Reaching a chosen density in GeSnN2 (R-3m) by adjusting pressure

The question here concerns GeSnN2 (R-3m): what pressure brings its density to 7.045 g/cm³, give or take 0.020 g/cm³? Calculations with PBE, carried out in GPAW 26.7.0, provide the answer. A run is possible at each of 0, 2.5, 5 and 7.5 GPa, and these are the only settings we can use.

A first calculation at 0 GPa returns 6.918 g/cm³. The result up to this point is too low. It is known that pressure raises the density, so the setting has to be shifted accordingly, and with 2.5 GPa the calculation gives 7.035 g/cm³. With this result inside the tolerance, the search stops, having taken two runs in total.